# Search among crystals with the zinc-blende structure for a wanted band gap

We searched 10 crystals with the zinc-blende structure for one with a band gap of 0.4 eV, within 0.1 eV, calculating the band gap of each candidate in turn with AM05 in Elk 10.4.9. The calculations started from crystal structures that had been relaxed with PBE. The following table lists the mean atomic mass, already known for each candidate.

```
candidate	mean atomic mass (u)
BAs	42.9
NiSb	90.2
AlN	20.5
BN	12.4
TaGe	126.8
BP	20.9
BSb	66.3
BeTe	68.3
InP	72.9
GeSn	95.7
```

We used a trend seen in earlier results for crystals with the zinc-blende structure: a higher mean atomic mass mostly went with a smaller band gap.

We started with GeSn, which gave 0.0 eV. Since the value was too low, the next candidate had a lower mean atomic mass. This was NiSb, with a mean atomic mass of 90.2 u, and it gave 0.0 eV. Because the last result was too low, InP, with a lower mean atomic mass of 72.9 u, was calculated next and gave 0.4 eV. The search ended with InP, whose result of 0.4 eV met the target. It had taken three runs.